For NbCo4Mo (F-43m), at which biaxial strain in the (001) plane does the density of states near the Fermi level come to 1.763 states/eV per atom within 0.007 states/eV per atom? This is settled by PBEsol calculations in VASP. Worth bearing in mind that runs are limited to -3.6, -2.4, -1.2 and 0 %.

The first run, at -2.4 %, gives 1.719 states/eV per atom.
That is too low, and one run does not show which way to go, so a second run is made at -1.2 %. It gives 1.767 states/eV per atom.
-1.2 % gives 1.767 states/eV per atom, close enough to 1.763 states/eV per atom. Search closed after two runs.
An interpolation between the runs suggests that 1.763 states/eV per atom itself would come at roughly -1.30 %.